We now ask at which pressure the mean nearest-neighbour distance of LaLuAl2O6 (P-3m1) reaches 1.924 Å, to within 0.003 Å, and we answer this with calculations using HSE06 in VASP. The calculations, however, can be carried out only at 0, 5, 10, 15 and 20 GPa, so any answer has to come from among these settings.

The first run, at 15 GPa, gives 1.898 Å.

We know that pressure usually brings the atoms closer together. With the current value too low, this points us toward 5 GPa, and the run there gives 1.923 Å.

Since this is within the tolerance of the target, the search ends at this point.